The aim was a strain normal to the plane of 0.6 % for LaCeCo2Si2 (P4mm), within 0.1 %, by adjusting the biaxial strain in the (001) plane. All runs were PBEsol calculations in VASP 6.6.1. We can run at -1, -0.5, +0.5 and +1 %, but not at anything in between or beyond those.

Starting at +0.5 %, I obtained −0.6 %.

Because a crystal that is stretched in a plane usually gets thinner across it, a value that is too low tells you which side of the range to search. I therefore went to −0.5 % and got 0.6 %.

That falls within the tolerance, so no further runs were needed.